**Matching a target formation energy within crystals that contain fluorine**

The task is to find, among 10 crystals that contain fluorine, one with a formation energy of -1.9568 eV/atom, to within 0.0700 eV/atom. Each candidate needs its own rev-vdW-DF2 calculation in VASP 6.6.1. For each candidate we already know the volume per atom from previous calculations, as the table shows.

| candidate | structure | volume per atom (Å³) |
|---|---|---|
| ZnCd2F6 | Immm | 12.48 |
| Li2MgHgF6 | P4/mmm | 15.70 |
| Li2MgZnF6 | P4/mmm | 12.28 |
| CdHgH2F2 | Cmmm | 14.25 |
| NiSb2F12 | P-1 | 13.07 |
| Ge2AsF | Pmn2_1 | 20.62 |
| AgBiNF | P3m1 | 18.69 |
| I3ClF12 | Cm | 16.74 |
| HgF | I4/mmm | 18.77 |
| CrMoN3F3 | Cm | 14.60 |

Earlier results for crystals that contain fluorine show that a larger volume per atom mostly goes with a higher formation energy. We use this to choose the next candidate. The first candidate is Li2MgZnF6, and its formation energy comes out as -2.8272 eV/atom. Since the value falls short of the target, Li2MgHgF6 comes next, with a larger volume per atom of 15.70 Å³. It gives -2.3868 eV/atom. A linear estimate from the last two results points to a volume per atom near 19.04 Å³. The closest remaining candidate is HgF (18.77 Å³), which yields -1.2335 eV/atom. From a linear estimate, the target sits at a volume per atom of about 16.84 Å³. I3ClF12, with 16.74 Å³, is the nearest candidate left and gives -1.3279 eV/atom. None of the untried candidates has a volume per atom between 15.70 Å³ and 16.74 Å³, the range that the results and the search rule point to. The search therefore ends without a match after four runs. The closest value comes from Li2MgHgF6: -2.3868 eV/atom.